## Search over strain along [001] under uniaxial stress for a chosen static permittivity of BiO2 (C2/c)

Calculations with r2SCAN in the unnamed plane-wave code are used to find the strain along [001] under uniaxial stress at which BiO2 (C2/c) has a static permittivity of 24.30, within 0.09. Calculations can be performed at 0, +1, +2 and +3 % only.

At 0 %, the first run yields 26.22. With the first run at an end of the range and its value too high, only one direction is left to explore. The workflow continues with +2 %: 25.47.

The direction was right, the step too small. Continuing to +3 % gives 24.33. The target of 24.30 is met within the tolerance after three runs.